# The ionisation energy of Al4SbAs2P (P3m1) as a function of thickness of a film with (11-20) faces

To establish the thickness of a film with (11-20) faces that gives Al4SbAs2P (P3m1) an ionisation energy of 5.84 eV, within 0.03 eV, a series of PBE0@PBE calculations is run in GPAW 26.7.0. The geometries were not optimized with the present method. They had been relaxed with r2SCAN in advance. Calculations are available only at 4.1, 6.1, 8.2 and 10.2 Å.

A first calculation at 4.1 Å yields 6.34 eV. A value that is too high at the very edge of the range leaves only one direction open. Accordingly, 8.2 Å is tried next, with a result of 5.86 eV. This is within the tolerance of the target, and the search ends here.